### Search over biaxial strain in the (001) plane for a chosen mean nearest-neighbour distance of NiSi (Pnma)

For NiSi (Pnma), the biaxial strain in the (001) plane is varied until the mean nearest-neighbour distance reaches 2.2621 Å within 0.0010 Å. All runs use PBEsol in SIESTA. The workflow accepts -1, 0, +1 and +2 % as settings and no others.

A first calculation at 0 % gives 2.2699 Å.
The current value is too high. Since stretching a crystal usually moves its atoms apart, the next run uses -1 %, which gives 2.2623 Å.
This value is close enough to the target, and the search stops here.